### Zr2HfTiO8 (Pm): finding the biaxial strain in the (001) plane that gives the wanted strain normal to the plane

We calculate the strain normal to the plane of Zr2HfTiO8 (Pm) with PBEsol in VASP 6.6.1 at several values of the biaxial strain in the (001) plane, and stop when it reaches −2.49 % within 0.40 %. At present the workflow accepts just the settings -3, -1.5, +1.5 and +3 %.

The first result is 2.40 %, at −1.5 %. The last run leaves the value too high. It is known that a crystal that is stretched in a plane usually gets thinner across it. Accordingly, the next run takes +1.5 %, giving −2.38 %. The result matches −2.49 % within the tolerance, and the search stops after two runs.